## Locating the pressure at which Si7Ge (Amm2) reaches a target minimum optical phonon frequency

This section determines the pressure that gives Si7Ge (Amm2) a minimum optical phonon frequency of 79.9 cm⁻¹, within 0.7 cm⁻¹, from PBEsol calculations in GPAW 26.7.0. The available settings are limited to 0, 1.5, 3, 4.5 and 6 GPa.

The first run, at 3 GPa, gives 77.2 cm⁻¹.

Since one run alone does not reveal the direction and the value is too low, we try 0 GPa next and obtain 83.4 cm⁻¹.

The last two runs define a straight line that meets the target at about 1.7 GPa. We therefore calculate at 1.5 GPa, the nearest option, which gives 80.4 cm⁻¹.

The search therefore ends after three runs, since the result falls within the tolerance.